We seek the pressure at which MgPbTeSe (P3m1) has a mean nearest-neighbour distance of 2.6337 Å (tolerance 0.0060 Å). The mean nearest-neighbour distance is calculated with CHGNet 0.3.0, using the chgnet package. Restrict the search to 0, 1.5, 3 and 4.5 GPa, since these are the only settings at which runs can be carried out.

Run 1 at 0 GPa: 2.7474 Å. At present the value is too high. It is known that pressure usually brings the atoms closer together, so the search moves to 3 GPa. This gives 2.6652 Å. A straight line through the two latest results meets the target near 4.1 GPa, so the next run is at 4.5 GPa: 2.6354 Å. This falls within the tolerance, which ends the search.